## Finding the thickness of a film with (010) faces at which WMo (Cmmm) has the desired density of states near the Fermi level

Calculations with RPBE, run in GPAW 26.7.0, are used to find the thickness of a film with (010) faces that gives WMo (Cmmm) a density of states near the Fermi level of 0.882 states/eV per atom within 0.010 states/eV per atom. Structural relaxation had been carried out earlier with PBEsol, not with the method of these calculations. Only the settings 4.4, 6.7, 8.9 and 11.1 Å are available for runs.

The search begins at 4.4 Å, with a result of 1.042 states/eV per atom. Since the first run was made at an extreme setting and returned a value that was too high, the search can continue in one direction only. The next run used 6.7 Å and gave 0.884 states/eV per atom. This value meets the tolerance, and no further runs are needed.